Finding the biaxial strain in the (010) plane that gives BeCd2HgTe4 (Pm) the wanted density

The question here is at which biaxial strain in the (010) plane the density of BeCd2HgTe4 (Pm) reaches 6.03 g/cm³, within 0.01 g/cm³. Calculations with PBE in VASP 6.6.1 are used to answer it. The available settings are limited to -1.5, -0.75, 0, +0.75 and +1.5 %, and no runs are possible between or beyond them.

We start at +0.75 %, which gives 5.98 g/cm³. With the result too low, the choice of the next setting follows from the fact that stretching a crystal usually lowers its density. Running −0.75 % gives 6.09 g/cm³.

The straight line through the last two points crosses the target at about +0.07 %. Running at 0 %, the closest available setting, gives 6.03 g/cm³. That is within the accepted range of the target, so the search finishes here.